This search targets a formation energy of -0.660 eV/atom (within 0.090 eV/atom) among 10 crystals that contain niobium. I calculate candidates one by one with PBEsol in Quantum ESPRESSO. The table gives the mean nearest-neighbour distance of every candidate, as obtained in earlier calculations.

| candidate | structure | mean nearest-neighbour distance (Å) |
|---|---|---|
| ZrNbPb2O6 | P4/mmm | 2.1984 |
| Zr4HfNbN6 | Cm | 2.2382 |
| NbRuBi | half-Heusler | 2.7019 |
| NbV2W | Heusler | 2.6696 |
| Nb2O5 | Pbam | 1.8484 |
| HfNb7N8 | P2/m | 2.1659 |
| NbCo6Si6 | P6/mmm | 2.3424 |
| Nb2MoB6 | R-3m | 1.9675 |
| Ta2NbN3 | P6_3/mmc | 2.2103 |
| NbReW | Cmmm | 2.7048 |

Among crystals that contain niobium, a larger mean nearest-neighbour distance has mostly gone with a higher formation energy in earlier results, and I rely on this to choose among the candidates.

1. For the first candidate, ZrNbPb2O6, the calculation gives -2.273 eV/atom.
2. Too low. A crystal with a larger mean nearest-neighbour distance comes next, namely NbReW at 2.7048 Å, which gives -0.064 eV/atom.
3. From a linear estimate based on the last two results, I expect the target near a mean nearest-neighbour distance of 2.5682 Å. The nearest remaining candidate is NbV2W, at 2.6696 Å, which yields -0.014 eV/atom.
4. Against expectation, NbV2W moves the result away from the target. The mean nearest-neighbour distance clearly does not tell the whole story. With the result above the target, I move to NbCo6Si6, whose mean nearest-neighbour distance of 2.3424 Å is smaller. The calculation gives -0.616 eV/atom.

This crystal matches the target of -0.660 eV/atom within the tolerance, so it is the one I was looking for. The search took four runs.